Search among crystals of space group Pm by Young's modulus

Which of 10 crystals of space group Pm has a Young's modulus of 93.69 GPa, within 7.00 GPa, is determined by calculating the Young's modulus for one candidate at a time with MACE-MPA-0 in MACE 0.3.16.

For each candidate, the mean nearest-neighbour distance has been obtained in earlier calculations. The values are as follows.

| candidate | mean nearest-neighbour distance (Å) |
|---|---|
| Cd8Te3Se2S3 | 2.6658 |
| Co2PtIrSi4 | 2.3264 |
| Be2AlGa3O8 | 1.7389 |
| Al2In2BiP3 | 2.4990 |
| In3AsPN | 2.3777 |
| Fe2NiPtB4 | 1.9756 |
| Al10Ni3PtRh | 2.4760 |
| NiPt3Si4 | 2.3869 |
| Al4SbAs2P | 2.4526 |
| Co3PtSi3Ge | 2.3134 |

Earlier results for crystals of space group Pm show that those with a larger mean nearest-neighbour distance mostly have a lower Young's modulus. For crystals of space group Pm, this is used to guide the choice. A value of 37.55 GPa is calculated for the first candidate, Cd8Te3Se2S3. As the last value lies below the target, Al4SbAs2P, with a smaller mean nearest-neighbour distance of 2.4526 Å, follows. It yields 89.44 GPa. This crystal is therefore the one sought, and the search ends after two runs.